This search looks for the biaxial strain in the (010) plane at which AlGa4In3As8 (Pm) reaches a minimum direct gap of 0.66 eV, within 0.03 eV. I ran the calculations with HSE06 in VASP 6.6.1. Before these calculations, I relaxed all structures with r2SCAN. I can only run calculations at the following settings: -1, 0, +1 and +2 %.

At -1 %, the first result was 0.81 eV.

I started at the end of the available range and got a value that was too high. That leaves only the settings on one side, and I continued with 0 %, which gave 0.71 eV.

The value moved the right way, but not enough. The next run, at +1 %, gave 0.57 eV.

This search stops without a setting that meets the tolerance. The target of 0.66 eV falls between the results of the adjacent settings 0 % and +1 %, and neither is close enough. The best available is 0 %, which gave 0.71 eV. A linear estimate between them places the target at about +0.4 %.